Calculations with r2SCAN in VASP are used to find out which share of Au replaced by Sn brings the formation energy of In5Ag4Au3 (Cm) to 0.0261 eV/atom, to within 0.0060 eV/atom. It should be kept in mind that runs are possible only at 0, 33.3, 66.7 and 100 %.

A first run is made at 66.7 %, and it gives 0.0109 eV/atom.

This is too low, and one run alone does not show which way to go, so a second run is made at 100 %. It gives 0.0251 eV/atom. With 0.0251 eV/atom at 100 %, the target is met, and the search ends after two runs.